Among 9 crystals that contain tin, which one has an effective hole mass of 0.26 mₑ, to within 0.06 mₑ? Each candidate is calculated in turn with PBE, using SIESTA. The crystal structures had been relaxed with PBEsol before these calculations were carried out.

The table below lists the band gap of every candidate, taken from earlier calculations.

```json
[
  {"candidate": "Mg2SiSnN4 (Pc)", "band gap (eV)": 2.37},
  {"candidate": "BaSn2PbO6 (Amm2)", "band gap (eV)": 0.85},
  {"candidate": "Si3SnO8 (P2/m)", "band gap (eV)": 2.85},
  {"candidate": "Hf2GeSnO8 (Cmmm)", "band gap (eV)": 1.83},
  {"candidate": "HfSi2SnO8 (Pmmm)", "band gap (eV)": 1.88},
  {"candidate": "Si3GeSnC (P1)", "band gap (eV)": 0.31},
  {"candidate": "Zr2SnPbO8 (Cmm2)", "band gap (eV)": 1.30},
  {"candidate": "ZrGe2SnO8 (Pmm2)", "band gap (eV)": 0.86},
  {"candidate": "Si8SnC3 (Cm)", "band gap (eV)": 0.41}
]
```

Among crystals that contain tin, a larger band gap has mostly gone with a larger effective hole mass in earlier results. This helps us decide which candidate to try. Our first candidate, Zr2SnPbO8, gives 1.81 mₑ. Too high. A smaller band gap should help, so Si3GeSnC is next, with a band gap of 0.31 eV. It gives 0.24 mₑ. The target of 0.26 mₑ is met within the tolerance, so this is the crystal we wanted.